This section searches 12 crystals that contain indium for one with an elastic constant C33 of 54 GPa within 7 GPa. Each candidate's elastic constant C33 is calculated in turn with MACE-MPA-0, using MACE.

The candidates and their formation energy, as obtained in earlier calculations, are tabulated below.

```
candidate          formation energy (eV/atom)
Li4ZnIn2Co (R3m)                        -0.15
InAlSb2 (P-4m2)                         -0.14
Sc2Ga3In3O12 (R3)                       -2.27
BaIn2SbP (P6_3mc)                       -0.50
GaIn2N3 (P3m1)                          -0.10
InBiSbAs (R3m)                           0.06
BaAlInO4 (R3m)                          -2.26
In6Sb2P3N (P3m1)                         0.00
GaIn2P3 (P3m1)                          -0.27
AlGa2InSb4 (P3m1)                       -0.15
InAgBi2 (P-6m2)                          0.06
Al2Ga3InN6 (P3m1)                       -0.69
```

In earlier work on crystals that contain indium, those with a higher formation energy were mostly found to have a lower elastic constant C33. Candidates are picked with this in mind.

Starting with AlGa2InSb4 gives an elastic constant C33 of 91 GPa. The result lies above the target. The next choice, InBiSbAs, has a higher formation energy of 0.06 eV/atom and gives 53 GPa. This crystal is therefore the one being looked for.